We look for the pressure that gives LiCoO2 (R-3m) a lattice parameter c of 13.433 Å, within 0.030 Å. Each run is a PBEsol calculation in Quantum ESPRESSO. Pick the setting from this list: 0, 5, 10 and 15 GPa. Other values cannot be run.

The first run is at 5 GPa. It gives 13.606 Å.

The current value is too high. Because pressure usually shortens the lattice parameters, the next setting is 15 GPa. This run gives 13.246 Å.

We draw a straight line through the last two results. It meets the target at about 9.8 GPa. We run at 10 GPa, the closest setting we have, and get 13.414 Å.

That meets the target of 13.433 Å. No more runs are needed.